## Finding the thickness of a hydrogen-capped film with (001) faces that gives Si (diamond) the wanted ionisation energy

Calculations with HSE06 in Quantum ESPRESSO 7.5 were used to determine the thickness of a hydrogen-capped film with (001) faces for which Si (diamond) reaches an ionisation energy of 5.757 eV, within 0.020 eV. The crystal structures had been relaxed beforehand with PBEsol. The available runs are restricted to 5.4, 6.8, 8.2 and 9.5 Å, and intermediate settings were not computed.

At 8.2 Å, the starting point, the result is 5.602 eV.

The value is below the target, but a single run gives no direction, so we tried 5.4 Å next and obtained 5.873 eV.

Since the results at 5.4 Å and 8.2 Å bracket the target, the next run was at 6.8 Å, in between. It gives 5.771 eV.

The result falls within the tolerance, so no further runs are needed. In total the search took three runs.